**Target elastic constant C11 in crystals of space group R3m**

Which of 13 crystals of space group R3m has an elastic constant C11 of 282.01 GPa within 10.00 GPa? Candidates calculated in turn with PET-OMAD-S using UPET. Earlier calculations give the following mean nearest-neighbour distance for the candidates.

| candidate | mean nearest-neighbour distance (Å) |
|---|---|
| Zn4Te3Se | 2.556 |
| LuScBiSb | 2.952 |
| ZnInAsTe | 2.534 |
| Hg5Te3Se2 | 2.720 |
| V2Ru3Ge2 | 2.472 |
| B2PN | 1.680 |
| YSc3In3N7 | 2.285 |
| AlIn4P5 | 2.487 |
| CdSnN2 | 2.086 |
| InBP2 | 2.118 |
| AlIn4AsP4 | 2.500 |
| InBSb2 | 2.421 |
| TiNbSiC | 2.272 |

Among crystals of space group R3m, those with a larger mean nearest-neighbour distance have mostly had a lower elastic constant C11 in earlier results, so the search uses mean nearest-neighbour distance as a guide.

1. V2Ru3Ge2 first. Result 354.90 GPa.
2. Too high, so the search moves to a larger mean nearest-neighbour distance. Hg5Te3Se2, with 2.720 Å, gives 64.23 GPa.
3. Linear estimate puts the mean nearest-neighbour distance at about 2.534 Å, so ZnInAsTe (2.534 Å) is next. It gives 88.14 GPa.
4. To bring the result up, AlIn4P5 is calculated next, with a smaller mean nearest-neighbour distance of 2.487 Å. It gives 118.14 GPa.

Search closed without a match. From the results so far and the rule guiding the search, the wanted crystal should have a mean nearest-neighbour distance between 2.472 Å and 2.487 Å. None of the untried candidates falls in that range. Closest result: V2Ru3Ge2, at 354.90 GPa. Stopped after four runs.